### Finding the biaxial strain in the (0001) plane at which BaO (NiAs type) reaches a target mean nearest-neighbour distance

The question is at which biaxial strain in the (0001) plane the mean nearest-neighbour distance of BaO (NiAs type) reaches 2.7722 Å, within 0.0010 Å. This can be answered with calculations using PBE+SOC in SIESTA. Only the following settings can be run: -1, -0.5, 0, +0.5 and +1 %.

I started at 0 %, which gives 2.7581 Å. Here it helps to recall that stretching a crystal usually moves its atoms apart. The value is currently too low, so the next run uses +1 % and gives 2.7720 Å. That falls within the tolerance around the target, which ends the search.